# Selecting from films that contain gallium by electron affinity

This search covers 15 films that contain gallium. It seeks an electron affinity of 3.6 eV (tolerance 0.1 eV) and calculates it with PBE in SIESTA 5.4.2 for one candidate at a time. The geometries come from an earlier relaxation with PBEsol.

For each candidate, the band gap from earlier calculations is as follows.

```
candidate          crystal structure    film  band gap (eV)
Al2Ga3AsP4(010)                   Cm   5.8 Å          0.377
Ga3As2P(11-20)                  P3m1   7.9 Å          1.099
GaIn4Sb2P3(11-20)                R3m   4.3 Å          1.625
ScGaN2(11-20)                   P3m1  10.1 Å          2.026
GaInS3(11-20)                    R3c   9.5 Å          1.059
AlGaSbP(11-20)                   R3m   6.1 Å          0.000
ScGaHgO4(11-20)                  R3m   6.7 Å          1.738
AlGaIn2As4(010)                   Cm  10.4 Å          0.889
Al4GaAs5(100)                   Imm2   8.0 Å          1.176
Ga2SbP(11-20)                   P3m1   4.1 Å          1.556
AlGa4SbAs4(010)                   Cm   8.2 Å          0.986
ScGa2InO6(10-10)               P-3m1   8.6 Å          1.885
GaAs(10-10)                 wurtzite   3.5 Å          1.852
AlGa4N5(100)                     I-4   3.5 Å          1.058
Sc3Ga2N5(001)                   C2/m  19.7 Å          1.092
```

The choice is guided by earlier results for films that contain gallium: where the band gap is larger, the electron affinity is mostly smaller.

1. The search starts with AlGaSbP(11-20), which gives 4.8 eV.
2. That is too high, so a crystal with a larger band gap is next: AlGaIn2As4(010), at 0.889 eV. It gives 4.0 eV.
3. A straight line through the last two results puts the target at a band gap of about 1.333 eV. Of those left, Al4GaAs5(100) comes nearest (1.176 eV) and gives 4.0 eV.
4. The result exceeds the target, so the search moves to a larger band gap: Ga2SbP(11-20) (1.556 eV) yields 3.6 eV.

This crystal is the one looked for, found after four runs.